We search 11 silicon-doped crystals for one whose substitution energy equals 1.9 eV within 0.2 eV. Each candidate in turn gets a calculation with PBEsol in GPAW 26.7.0.

Earlier calculations provide the following values of the change in volume per atom for the candidates.

| candidate | crystal structure | defect | change in volume (%) |
|---|---|---|---|
| Na3AsS4 | I-43m | Si-doped, cell of 32 atoms | -1.211 |
| CdAs2O6 | P-31m | Si-doped, cell of 27 atoms | -1.588 |
| AlGa5As6 | P3m1 | Si-doped, cell of 36 atoms | 0.146 |
| Ge3SnSe8 | P-4 | Si-doped, cell of 24 atoms | -0.479 |
| BN | zinc blende | Si-doped, cell of 54 atoms | 3.854 |
| Al2InAsP2 | P3m1 | Si-doped, cell of 24 atoms | 0.712 |
| Ge3Sn | R3m | Si-doped, +0.5% biaxial strain in the (0001) plane, cell of 28 atoms | -0.238 |
| B12AsP | R3m | Si-doped, cell of 56 atoms | 1.956 |
| LiGa2Ir | Heusler | Si-doped, cell of 32 atoms | -0.408 |
| AlGa2Sb2As | Imm2 | Si-doped, cell of 30 atoms | 0.214 |
| BaGa2H2 | P-3m1 | Si-doped, cell of 30 atoms | -0.793 |

The choice follows a trend from earlier results for silicon-doped crystals: those with a larger change in volume per atom mostly have a higher substitution energy. The first candidate, Si-doped Na3AsS4, gives -1.0 eV. A larger change in volume per atom should raise the value, so we try Si-doped AlGa5As6 (0.146 %) and find 1.2 eV. Joining the last two results by a straight line, we expect the target at a change in volume per atom of about 0.578 %. Si-doped Al2InAsP2, at 0.712 %, lies nearest and gives 2.0 eV. So the search ends here, with the crystal it looks for.